To see where the volume per atom of Bi3Te2Se (P3m1) comes to 32.30 Å³ within 0.02 Å³, I varied the biaxial strain in the (0001) plane and calculated each case with PET-OMat-S+D3(BJ) in UPET. Of all the settings, only -1, -0.5, 0, +0.5 and +1 % are open to me for runs.

At -1 %, the first result was 32.16 Å³. The last result was too low, and since stretching a crystal usually gives it more volume, 0 % was the sensible next setting. That run gave 32.40 Å³. A straight line through the last two runs reaches the target at about -0.42 %. The nearest setting I could use was -0.5 %, and it gave 32.29 Å³. Close enough to the target, so I stopped here.